Selection of a crystal from crystals of two elements by its volume per atom

Among 13 crystals of two elements, we look for a volume per atom of 14.319 Å³, within 0.700 Å³, by computing one candidate at a time with vdW-DF3-opt1 in Quantum ESPRESSO 7.5. We list the known mean atomic mass of the candidates below.

```
candidate  structure  mean atomic mass (u)
HfS2       CdI2 type                  80.9
BaC2            C2/m                  53.8
TiTa           P-6m2                 114.4
CaC2            C2/m                  21.4
MgC2            C2/m                  16.1
InCu5          P-62m                  72.1
TiTe2       P6_3/mmc                 101.0
SrC2            C2/m                  37.2
SnO2            Pbca                  50.2
SiGe        wurtzite                  50.4
GaN        rock salt                  41.9
SiTe2           Ibam                  94.4
BN              Fmm2                  12.4
```

We select candidates using earlier results for crystals of two elements, in which a higher mean atomic mass mostly accompanies a larger volume per atom.

1. The search begins with BaC2, which yields 22.629 Å³.
2. A lower mean atomic mass should lower the result, so we calculate MgC2, with 16.1 u, and find 11.903 Å³.
3. A straight line through the last two results puts the target at a mean atomic mass of about 24.6 u. Of the remaining candidates, CaC2 comes closest (21.4 u) and gives 15.616 Å³.

The search ends here without a match. Taken together with the rule that guides the search, the results so far place the wanted crystal at a mean atomic mass between 16.1 u and 21.4 u, yet none of the untried candidates lies in that range. The closest result is that of CaC2, with 15.616 Å³.